**Choice of the biaxial strain in the (0001) plane for a wanted band gap in Mg2PCl (R3m)**

The biaxial strain in the (0001) plane is sought at which the band gap of Mg2PCl (R3m) reaches 0.296 eV, within 0.004 eV. This is answered by calculations with PBE in VASP. Only the settings -2.4, -1.2, 0, +1.2 and +2.4 % are available for runs.

At 0 %, a first value of 0.269 eV is obtained.
The value is too low. Which way to go cannot be told from one run. A second run at -2.4 % gives 0.192 eV.
The last two runs are joined by a straight line. It meets the target at about +0.8 %. At +1.2 %, the nearest setting, 0.287 eV is found.
The last step went the right way, but not far enough. So +2.4 % is tried, further on. It gives 0.298 eV.
With this, the tolerance is met after four runs. No further runs are made.

All runs described above are listed below in the order in which they were made.

```
strain (%)  band gap (eV)
0                   0.269
-2.4                0.192
1.2                 0.287
2.4                 0.298
```